At which biaxial strain in the (001) plane does the volume per atom of ZnCdTeSe (Pmm2) come to 28.81 Å³, within 0.04 Å³? The question was answered with Stillinger-Weber calculations carried out in LAMMPS. Runs are available at 0, +1, +2 and +3 % and at no other settings, which means the setting in question can only be one of these.

The search begins at 0 %, where the result is 28.01 Å³. It is known that stretching a crystal usually gives it more volume. With the current value too low, this pointed the search toward +1 %, and the run there gave 28.28 Å³.

A straight line through the last two runs reaches the target at about +3.0 %, so the nearest available setting, +3 %, is taken next and gives 28.81 Å³. Since the value is within the tolerance, the search ends at this run, having used three runs in total.